### Worked example: which of the crystals that contain mercury has the wanted effective hole mass

There are 10 candidates, all of them crystals that contain mercury. We want one with an effective hole mass of 0.283 mₑ, accurate to 0.020 mₑ. The calculations use PBE, run in SIESTA. All crystal structures had been optimized with PBEsol before the calculations.

Earlier calculations give the band gap of each candidate. The table below lists these values.

| candidate | structure | band gap (eV) |
|---|---|---|
| MgZnHgTe3 | P3m1 | 0.718 |
| Zn3Hg2SeS4 | R3m | 0.762 |
| Cd4HgTe5 | P3m1 | 0.436 |
| Mg2Hg2TeSe3 | Pm | 0.420 |
| LiHgPO4 | Pnma | 1.894 |
| Hg3PbS4 | R3m | 0.514 |
| Zn2CdHgS4 | Cm | 1.136 |
| Be3HgSe2S2 | R3m | 0.563 |
| Hg6Si2O7 | C2/m | 1.497 |
| ZnHgS2 | P2 | 0.570 |

We can use a trend found in earlier results for crystals that contain mercury. In these crystals, the effective hole mass is mostly larger where the band gap is larger. That guides our choice.

A first calculation for MgZnHgTe3 yields an effective hole mass of 0.164 mₑ. That value is too low. A larger band gap should help, so we try Zn3Hg2SeS4 (0.762 eV). The result is 0.282 mₑ. This is within the tolerance. So this crystal is the one we were looking for.